# Finding the strain along [11-20] under uniaxial stress that gives Pb3SeS2 (P-3m1) a target volume per atom

The task is to find the strain along [11-20] under uniaxial stress that gives Pb3SeS2 (P-3m1) a volume per atom of 26.64 Å³, to within 0.01 Å³. The runs use PBEsol in VASP 6.6.1. Calculations are available only at the following settings: -0.75, 0, +0.75 and +1.5 %.

The first run, at 0 %, gives 26.57 Å³.

So far the result is too low. It is known that stretching a crystal usually gives it more volume. The search therefore continues with +0.75 % and obtains 26.64 Å³. This lies within the tolerance of the target, so the search ends after two runs.